### A target electron affinity among films with (010) faces that contain oxygen

We search 12 films with (010) faces that contain oxygen for an electron affinity of 3.0 eV. The tolerance is 0.1 eV. Candidates are calculated one at a time with LDA in GPAW. The geometries come from an earlier relaxation with PBE.

Earlier calculations give the band gap of each candidate. The table lists these values.

\begin{tabular}{lrrr}
\hline
candidate & crystal structure & film & band gap (eV) \\
\hline
Pb2O3(010) & P2\_1/c & 11.5 Å & 0.78 \\
SnSiO4(010) & Cmmm & 6.5 Å & 1.43 \\
Si2P2O(010) & Cmc2\_1 & 6.4 Å & 1.04 \\
HfO2(010) & Pca2\_1 & 5.0 Å & 3.31 \\
TiO2(010) & Pbca & 13.9 Å & 2.07 \\
ZrHfO4(010) & P2\_1/m & 3.6 Å & 3.62 \\
Li2AlGaO4(010) & C2/m & 7.2 Å & 2.49 \\
ZrO2(010) & – & 10 Å, O at the surface & 3.04 \\
SiO2(010) & Cc & 13.2 Å & 1.58 \\
Ta2O5(010) & – & 13 Å, O at the surface & 0.93 \\
Zr2SeO3(010) & – & 10 Å, Se at the surface & 1.70 \\
GeSnO4(010) & Pmn2\_1 & 9.3 Å & 1.35 \\
\hline
\end{tabular}

Earlier results on films with (010) faces that contain oxygen help here. Where the band gap is larger, the electron affinity is mostly smaller. The next candidate is chosen on this basis.

We calculate HfO2(010) first. Its electron affinity is 4.3 eV.

We are above the target. We pick a crystal with a larger band gap. That is ZrHfO4(010), with 3.62 eV, and it gives 3.0 eV.

This is the crystal we wanted. No further candidates are needed.